## BaTiB2O6 (R-3): finding the right strain along [0001] under uniaxial stress for a target band gap

Here's the question. At what strain along [0001] under uniaxial stress does the band gap of BaTiB2O6 (R-3) reach 2.70 eV, within 0.01 eV? We answer it with rev-vdW-DF2 calculations in CP2K. The structures weren't relaxed with the same method. That was done beforehand with PBEsol. We can't pick any setting we like. We can run at 0, +1, +2 and +3 %, and only there.

Let's begin at 0 %. We get 2.62 eV. The first run used the extreme setting. Its value came out too low. That leaves one direction. We try +2 % and get 2.68 eV.

The straight line through the last two results reaches the target near +2.7 %. So next is +3 %, the closest we have. That gives 2.70 eV. This one is within the tolerance. So we are finished. It took three runs.